# The search for a given elastic constant C44 among crystals of two elements

Calculations with MACE-MPA-0 in MACE are used to find, among 11 crystals of two elements, a crystal with an elastic constant C44 of 127 GPa, within 5 GPa. The candidates are treated one at a time.

For each candidate, the mean nearest-neighbour distance has been determined in previous calculations, as summarised in the table below.

| candidate | structure | mean nearest-neighbour distance (Å) |
|---|---|---|
| AlIr | CsCl type | 2.61 |
| LiGa3 | Cu3Au type | 2.88 |
| Co3Ag | I4/mmm | 2.62 |
| ZrC | NiAs type | 2.35 |
| AgTe3 | Im-3m | 3.07 |
| Al2Au | antifluorite | 2.62 |
| ScCo5 | P6/mmm | 2.46 |
| PbS | rock salt | 3.01 |
| InP | zinc blende | 2.59 |
| AlRu | P2_13 | 2.48 |
| Fe5Ni | R-3m | 2.37 |

Earlier results for crystals of two elements show that those with a larger mean nearest-neighbour distance mostly have a lower elastic constant C44. This tendency guides the choice of candidates here.

1. The first candidate is ScCo5, with an elastic constant C44 of 61 GPa.
2. To raise the result, a candidate with a smaller mean nearest-neighbour distance is selected, namely ZrC (2.35 Å). It yields 130 GPa.

This crystal is therefore the one that was sought, and the search ends after two runs.